The task is to pick out, from 13 crystals of space group Imm2, a crystal whose volume per atom is 25.33 Å³ within 0.50 Å³. Candidates are run one after another with MACE-MPA-0 in MACE 0.3.16. The table gives the mean atomic mass of every candidate, already known before the search.

| candidate | mean atomic mass (u) |
|---|---|
| VMoP2 | 52.2 |
| NbVO4 | 34.6 |
| BaSrSb | 115.6 |
| Na3LiCu4O4 | 32.8 |
| NbWMoSi6 | 60.1 |
| Ge5Sn | 80.3 |
| Ga3In2As3N2 | 69.2 |
| AlGa2As3 | 65.2 |
| MgZn2Hg2S5 | 71.7 |
| Si3GeC2 | 30.2 |
| Ti2Cr2CuAgS8 | 44.8 |
| Ga2InSbN2 | 67.3 |
| InB2P3 | 38.2 |

Past results for crystals of space group Imm2: where the mean atomic mass is higher, the volume per atom is mostly larger too. Choosing candidates on that basis.

First candidate: Na3LiCu4O4, volume per atom 14.96 Å³.

Too low, so next a crystal with a higher mean atomic mass: AlGa2As3 (mean atomic mass 65.2 u), which gives 23.55 Å³.

A straight line through the last two results puts the target at a mean atomic mass of about 71.9 u. Nearest of those left is MgZn2Hg2S5, at 71.7 u, and it gives 23.34 Å³.

This went the wrong way. MgZn2Hg2S5 does not follow the rule, so there is more to it than the mean atomic mass. Search continues. Since the last result is too low, tried Ge5Sn (a higher mean atomic mass, 80.3 u) and got 25.11 Å³.

This is the crystal sought (target 25.33 Å³). Search stopped after four runs.